**ZnSiAs2 (I-42d): density against biaxial strain in the (100) plane**

Problem: find the biaxial strain in the (100) plane at which the density of ZnSiAs2 (I-42d) reaches 4.75 g/cm³ within 0.01 g/cm³. The density is calculated with PET-MAD-S 1.6 in UPET 0.3.1. The set of permitted settings is restricted to -3, -2, -1 and 0 %.

The first run, at −3 %, gives 4.86 g/cm³.

The setting −1 % is chosen next, since the value so far is too high and stretching a crystal usually lowers its density. The calculation at −1 % gives 4.75 g/cm³.

The deviation from 4.75 g/cm³ is within the tolerance. The search is complete after two runs.